# The volume per atom of crystals that contain titanium and the search for a specified value

The question addressed is which of 13 crystals that contain titanium reaches a volume per atom of 12.8 Å³, within 0.2 Å³. The volume per atom is obtained candidate by candidate from SevenNet-l3i5 calculations in SevenNet. Known values of the mean atomic mass are listed for each candidate in the table below.

```
candidate     structure  mean atomic mass (u)
Rb2KTi3P3Br6      P-62m                 61.73
SrTiN2            P-6m2                 40.88
TiCr2Si6           C222                 35.60
ZrTi3O8           P-4m2                 30.23
TiW6               C2/m                164.42
TiNbMo             I4mm                 78.91
Ti3NbAl2C2        P-6m2                 39.31
Ba2TiPbO6          Amm2                 62.57
LaTiSO2          P4/mmm                 50.17
TiSnPb2O6         Fm-3m                 67.70
Ti2Si3Ge             C2                 42.10
TiNbAl5Co        P4/mmm                 41.83
Zr2TiVC4           Pmmm                 41.16
```

In earlier results for crystals that contain titanium, the crystals with a higher mean atomic mass mostly also have a larger volume per atom. The search makes use of this.

LaTiSO2 is calculated first. Its volume per atom is 15.1 Å³. The value is above the target. A lower mean atomic mass is therefore sought, and ZrTi3O8 (30.23 u) is calculated next, giving 12.5 Å³. A straight line through the last two results puts the target at a mean atomic mass of about 32.53 u. Of the remaining candidates, TiCr2Si6 comes closest, at 35.60 u, and gives 12.7 Å³. Accordingly, this is the crystal sought, and the search is concluded.